## A target effective electron mass for Ca5As3H (P6_3/mcm): search over the biaxial strain in the (0001) plane

The task is set for Ca5As3H (P6_3/mcm). At which biaxial strain in the (0001) plane does its effective electron mass come to 0.92 mₑ, within 0.01 mₑ? Calculations with GLLB-SC in GPAW are used to answer this. The crystal structures were relaxed beforehand with PBEsol. This is a different method. No settings other than -2, -1, 0 and +2 % can be used for the runs.

The search is started at 0 %. The result is 1.01 mₑ. The value is too high. Which way to go cannot be told from one run. A second run at −1 % gives 0.92 mₑ. The target of 0.92 mₑ is therefore reached within the tolerance. The search stops here.